### How the biaxial strain in the (001) plane can be chosen to give NiPt3Si4 (Pmc2_1) a required volume per atom

Here the aim is to adjust the biaxial strain in the (001) plane until the volume per atom of NiPt3Si4 (Pmc2_1) comes within 0.02 Å³ of 14.71 Å³. Each run is a calculation with PBE in VASP. Only the settings -1.5, -0.75, 0, +0.75 and +1.5 % are available for the calculations.

A first calculation is made at 0 %. The result is 14.61 Å³.

Our result is too low, and we use what is known to decide the next step. As stretching a crystal usually gives it more volume, the appropriate setting is +0.75 %. With it we obtain 14.72 Å³.

With this result the target is met within the tolerance. In total the search required two runs.

Interpolating between the calculated points, we expect exactly 14.71 Å³ at about +0.682 %.